Screening of crystals that contain gallium by mean nearest-neighbour distance

A crystal with a mean nearest-neighbour distance of 2.4772 Å, to within 0.0200 Å, is to be found among 9 crystals that contain gallium. Each candidate is calculated in turn with MACE-MPA-0 in MACE.

The mean atomic mass of each candidate is already known and is listed below.

| candidate | structure | mean atomic mass (u) |
|---|---|---|
| GaAuS2 | R-3m | 82.70 |
| GaInO3 | R3 | 46.51 |
| Ga4PN3 | P-43m | 43.99 |
| Al4GaSb3P2 | Imm2 | 60.49 |
| GaN | rock salt | 41.87 |
| AlGaCu2O4 | P2/m | 35.97 |
| Cr6GaPb | Pm-3 | 73.61 |
| AlGa2InBi3As | Cm | 122.89 |
| Ga2Ge2O7 | Fd-3m | 36.06 |

Among crystals that contain gallium, a higher mean atomic mass has mostly been found together with a larger mean nearest-neighbour distance in earlier results, and the selection was guided accordingly.

First, AlGaCu2O4 is calculated, giving a mean nearest-neighbour distance of 1.8967 Å. Since the value is too low, a candidate with a higher mean atomic mass is chosen. GaAuS2 (82.70 u) gives 2.3632 Å. The last value lies below the target. Moving to a higher mean atomic mass, AlGa2InBi3As (122.89 u) is calculated, and 2.6626 Å is obtained. The search is concluded without a match. From the results obtained and the rule used to guide the search, the wanted crystal is expected to have a mean atomic mass between 82.70 u and 122.89 u, but none of the untried candidates falls within this interval. The closest value found was that of GaAuS2, 2.3632 Å.